Solution: choosing the pressure that gives MgGeN2 (P3m1) its wanted band gap

Using WC in Quantum ESPRESSO, runs at several settings of pressure are made until the band gap of MgGeN2 (P3m1) lies within 0.009 eV of 0.270 eV. The setting must be one of 2, 4, 6 and 8 GPa, as no other runs are possible.

To begin, 8 GPa is tried, giving 0.392 eV. At the outermost setting the value was already too high. The remaining settings therefore all lie on one side, and 4 GPa comes next, giving 0.269 eV.

The search therefore ends here, after two runs, with a result close enough to 0.270 eV. For exactly 0.270 eV, interpolation between the runs suggests about 4.03 GPa.